There are 14 crystals of three elements to choose from. We want a mean nearest-neighbour distance of 2.2816 Å, with a tolerance of 0.0200 Å. VASP 6.6.1 computes one candidate at a time with SG4. The following table shows the mean atomic mass for each candidate. These values are known in advance.

| candidate | mean atomic mass (u) |
|---|---|
| Al6As5N (P31m) | 45.9 |
| PtSnTe4 (P2/m) | 137.4 |
| SrSnO3 (cubic perovskite) | 50.9 |
| Hg2SeS (P-4m2) | 128.1 |
| Ti4CN2 (I4/mmm) | 33.1 |
| TaRuGe (P-6m2) | 118.2 |
| MgCdTe2 (P-6m2) | 98.0 |
| TaCuIr2 (P4/mmm) | 157.2 |
| In2SbAs (P-4m2) | 106.6 |
| Ca2MgO3 (P-3m1) | 25.4 |
| MgGeAs2 (I-42d) | 61.7 |
| ScTiN2 (R-3m) | 30.2 |
| BaAsF (Cmcm) | 77.1 |
| Al6PtRu5 (C2/m) | 71.9 |

Among crystals of three elements, a higher mean atomic mass mostly goes with a larger mean nearest-neighbour distance. Earlier results show this. We use it to pick the next candidate.

The first calculation is for TaRuGe. It yields 2.5851 Å. Too high. The next candidate needs a lower mean atomic mass. We take Al6PtRu5, at 71.9 u. The result is 2.5631 Å. The result lies above the target. So we move to a lower mean atomic mass. Ca2MgO3, with 25.4 u, gives 2.2801 Å. The result meets 2.2816 Å. So this crystal is the answer.